Calculations with revTPSS in VASP determine the pressure at which Mg (hcp) has a lattice parameter c of 4.945 Å, to within 0.010 Å. The available settings are limited to 0, 1.5, 3 and 6 GPa.

Starting at 0 GPa, the calculation gives 5.164 Å. The last result was too high. Given that pressure usually shortens the lattice parameters, 3 GPa is chosen next. It yields 5.043 Å.

The last two runs, joined by a straight line, put the target near 5.4 GPa. The run at 6 GPa, the closest setting available, gives 4.949 Å. This meets the target of 4.945 Å within tolerance, so no further runs are needed.